# Search over the biaxial strain in the (001) plane for a target volume per atom in Ga3InSb2As2 (Cmm2)

Calculations with PBE (GPAW 26.7.0) are used to find the biaxial strain in the (001) plane that brings the volume per atom of Ga3InSb2As2 (Cmm2) to 28.1 Å³, within 0.1 Å³. Calculations are available only at the following settings: -1, 0, +1 and +2 %.

The search starts at 0 %, giving 28.3 Å³. The current value is too high. Since stretching a crystal usually gives it more volume, the next run uses -1 % and gives 28.0 Å³. This agrees with the target within the tolerance. The search ends after two runs. By interpolation, the setting for a value of exactly 28.1 Å³ is approximately -0.67 %.